The density of Al2InP3 (Cmc2_1) depends on the biaxial strain in the (001) plane. The setting at which it reaches 3.30 g/cm³, within 0.01 g/cm³, is located here by calculations with PBE in VASP 6.6.1. Calculations can be performed only at the following settings: -2.25, -1.5, -0.75 and 0 %.

The search begins at 0 %, where the value obtained is 3.22 g/cm³. At this stage the result is too low. It is known that stretching a crystal usually lowers its density, and the search therefore moves to -1.5 %, where the value is 3.29 g/cm³. This value lies within the tolerance, so no further runs are needed.